Pressure as a control on the effective hole mass of PbTiO3 (P4mm)

The task is to find the pressure at which PbTiO3 (P4mm) has an effective hole mass of 0.46 mₑ, to within 0.01 mₑ. The calculations use PBEsol in Quantum ESPRESSO. The calculations can be set up for the following settings and no others: 0, 5, 10 and 15 GPa.

Starting at 0 GPa gives 0.48 mₑ. The first result, taken at an end of the range, was too high. This leaves only one direction open. Running with 5 GPa gives 0.43 mₑ. The target of 0.46 mₑ falls between the results for 0 GPa and 5 GPa. These are neighbouring settings, and no setting between them is available. Neither result is close enough. The nearest is 0 GPa, with 0.48 mₑ, and a straight line between the two results reaches the target at roughly 2.0 GPa.